For AlAgO2 (R-3m), we look for the share of Al replaced by Ga that brings the volume per atom to 11.32 Å³, allowing a tolerance of 0.05 Å³. Each run is an r2SCAN calculation in the unnamed code. Keep in mind that runs are possible at 0, 33.3, 66.7 and 100 % and at no other settings.

We begin at 0 %, which gives 11.01 Å³. Since the first run sat at an extreme setting and gave too low a value, only one direction is left to search. The next run used 33.3 %. It gave 11.32 Å³. This value is close enough to the target, so the search is finished.